### Search over biaxial strain in the (001) plane for a set mean nearest-neighbour distance of Ge2TeS (Cm)

The question is which biaxial strain in the (001) plane brings the mean nearest-neighbour distance of Ge2TeS (Cm) to 2.5890 Å, within 0.0008 Å. Calculations with SevenNet-0 in SevenNet answer it. The set of possible settings is limited to -2, -1, 0, +1 and +2 %.

The search starts at 0 %. The result is 2.5938 Å. That is too high. The direction is not yet clear, so a second run follows at +1 %. It gives 2.5885 Å. This meets the target of 2.5890 Å within the tolerance. The search stops after two runs. An interpolation between the runs places an exact 2.5890 Å at about +0.91 %.